We ask at which strain along [110] under uniaxial stress the Fermi velocity of Rh (fcc) reaches 6.131 ×10⁵ m/s within 0.009 ×10⁵ m/s, and answer this with r2SCAN calculations in VASP. We compute this quantity only at -1, 0, +1 and +2 %.

At 0 %, the calculation yields 6.287 ×10⁵ m/s. A second run at -1 % gives 6.306 ×10⁵ m/s. It is needed because the first value is too high and one run does not show which way to move. The last step goes the wrong way, so we move to +1 %, on the other side, which gives 6.219 ×10⁵ m/s. Moving further, to +2 %, gives 6.128 ×10⁵ m/s, as the previous step went the right way but stopped short of the target. This run satisfies the tolerance and completes the search. Between the runs, an interpolation gives exactly 6.131 ×10⁵ m/s at roughly +1.97 %.